Which of these 9 films with (11-20) faces has an electron affinity of 3.3 eV, within 0.1 eV? The electron affinity is calculated with PW91 in SIESTA 5.4.2, one candidate at a time. From earlier calculations, the candidates have the following values of band gap:

```
candidate        crystal structure                    film  band gap (eV)
CdHgTeSe(11-20)                R3m                   9.1 Å            1.1
MgZnSe2(11-20)                   –  8 Å, Se at the surface            2.3
MgTe(11-20)               wurtzite                  16.0 Å            2.6
ZnCdTe2(11-20)                 R3m                   9.0 Å            1.6
Al2PN(11-20)                   R3m                   8.6 Å            0.8
MgZnO2(11-20)                 R-3m                   6.0 Å            1.1
SiGe2Pb3(11-20)               P3m1                   4.5 Å            0.4
GaInN2(11-20)                    –  8 Å, In at the surface            0.8
Rb2SnF6(11-20)               P-3m1                   9.3 Å            4.4
```

Among films with (11-20) faces, a larger band gap has mostly gone with a smaller electron affinity in earlier results, and the search uses that as a guide.

Starting with MgZnO2(11-20), we get 3.5 eV. Since that is too high, we pick ZnCdTe2(11-20), whose band gap is larger at 1.6 eV. Its result is 3.7 eV. Against the rule of thumb, ZnCdTe2(11-20) moved the result away from the target. The band gap clearly isn't the whole story, so the search goes on. Since that is too high, we pick MgTe(11-20), whose band gap is larger at 2.6 eV. Its result is 3.3 eV. This is the crystal the search was after, found after three runs.